### Comparing crystals that contain cobalt against a target density of states near the Fermi level

Which of 12 crystals that contain cobalt has a density of states near the Fermi level of 0.453 states/eV per atom, within 0.050 states/eV per atom? The density of states near the Fermi level is calculated for one candidate at a time, with PBE in GPAW 26.7.0 with local orbitals. The table below lists the mean atomic mass of each candidate, which is already known.

| candidate | mean atomic mass (u) |
|---|---|
| CoRu2Sn (Heusler) | 94.9 |
| HfCo2 (cubic Laves) | 98.8 |
| Co3Cu (Cu3Au type) | 60.1 |
| MnFe6Co (P4/mmm) | 56.1 |
| CoCu (WC type) | 61.2 |
| TiCo6W (P4/mmm) | 73.2 |
| AlCo (CsCl type) | 43.0 |
| CoCuSi2 (Pmn2_1) | 44.7 |
| TaCo4Mo (F-43m) | 85.4 |
| TaAlCo4 (F-43m) | 73.9 |
| CoSi2 (fluorite) | 38.4 |
| Co2Cu4PdPt (P4mm) | 84.2 |

Within crystals that contain cobalt, those with a higher mean atomic mass have mostly shown a higher density of states near the Fermi level in earlier results, and this guides the search.

The first candidate is HfCo2, and its density of states near the Fermi level comes out as 1.306 states/eV per atom. The result lies above the target. The next candidate therefore has a lower mean atomic mass: Co3Cu, at 60.1 u, which gives 1.124 states/eV per atom. Since the value is too high, we turn to AlCo, with a lower mean atomic mass of 43.0 u. The result is 0.451 states/eV per atom. With this result, the search has found its crystal after three runs.